**Screening of crystals that contain silicon for a specified minimum direct gap**

Among 15 crystals that contain silicon, a crystal with a minimum direct gap of 6.8 eV, within 0.3 eV, was sought by calculating the minimum direct gap of one candidate after another with HSEsol in VASP 6.6.1. Before the calculations, the structures were relaxed with PBE. The mean atomic mass of each candidate is already known and is listed in the following table.

| candidate | structure | mean atomic mass (u) |
|---|---|---|
| SiSn | wurtzite | 73.4 |
| OsSi | P2_13 | 109.2 |
| Si3SnC4 | R3m | 31.4 |
| SiGe3O8 | C2/m | 31.2 |
| SiO2 | P6_222 | 20.0 |
| ZrSiN2O | Cc | 32.7 |
| Si4Ge3Sn | Pm | 56.1 |
| Si2SnO6 | C222 | 30.1 |
| ZrSi2O6 | C222 | 27.0 |
| Si5Ge | Pmma | 35.5 |
| Si11Ge | P-4m2 | 31.8 |
| Si7Ge | P-43m | 33.7 |
| ZrSiO4 | Pmc2_1 | 30.6 |
| SiGe2PbO8 | C2 | 42.4 |
| HfSi2O6 | C222 | 36.7 |

In earlier results for crystals that contain silicon, the minimum direct gap mostly falls as the mean atomic mass rises, and this relation guided which candidate came next. Starting with Si7Ge, the calculation gives a minimum direct gap of 0.9 eV. Since the value falls short of the target, the next candidate is SiO2, whose mean atomic mass is lower at 20.0 u. Its result is 7.4 eV. A straight line through the last two results puts the target at a mean atomic mass of about 21.3 u. Of the remaining candidates, ZrSi2O6 comes closest with 27.0 u, and it gives 6.9 eV. The calculation for ZrSi2O6 yields 6.9 eV, in agreement with the target of 6.8 eV.